For PbO (Pbcm), the share of Pb replaced by Ba is varied until the density comes within 0.20 g/cm³ of 6.90 g/cm³, with each setting calculated in VASP 6.6.1 at the rev-vdW-DF2 level. The available settings are limited to 0, 25, 50, 75 and 100 %, and no runs are possible at other values.

The search is started at 100 %, where 6.03 g/cm³ is found.

With the first run made at a limit of the range and its value too low, settings on only one side are left for consideration. 50 % is selected next. The result is 7.86 g/cm³.

A linear estimate places the target at about 76 %. Since 75 % is the nearest setting available, the next run is made there, with a result of 6.93 g/cm³.

The search therefore ends, the target of 6.90 g/cm³ having been reached within the tolerance after three runs.